Among 12 crystals of space group I4/mmm, we look for one with a linear thermal expansion coefficient at 300 K of 11.6 ×10⁻⁶/K, within 0.4 ×10⁻⁶/K. We calculate candidates one by one with PET-OMAD-S in UPET. Previous calculations supply the bulk modulus for all candidates, which the table shows.

| candidate | bulk modulus (GPa) |
|---|---|
| Sr2ZnN2 | 70.39 |
| SrCu2Se2 | 62.37 |
| CaPd2P2 | 119.63 |
| LiNi2P2 | 127.31 |
| Zr2TiC3 | 217.81 |
| SrPd2P2 | 113.00 |
| Zr3TiH8 | 133.16 |
| BaPd2P2 | 104.89 |
| Ti2Ag | 104.13 |
| HfAu2 | 164.28 |
| LaRu2As2 | 117.47 |
| NbMo2 | 223.73 |

Among crystals of space group I4/mmm, a higher bulk modulus mostly goes with a smaller linear thermal expansion coefficient at 300 K, according to earlier results. This guides our next pick.

We start with Zr3TiH8, whose linear thermal expansion coefficient at 300 K comes out at 8.2 ×10⁻⁶/K.

The result falls short, so we pick Ti2Ag, whose bulk modulus is lower at 104.13 GPa. We obtain 11.4 ×10⁻⁶/K.

That value matches the target, 11.6 ×10⁻⁶/K, and the search ends after two runs.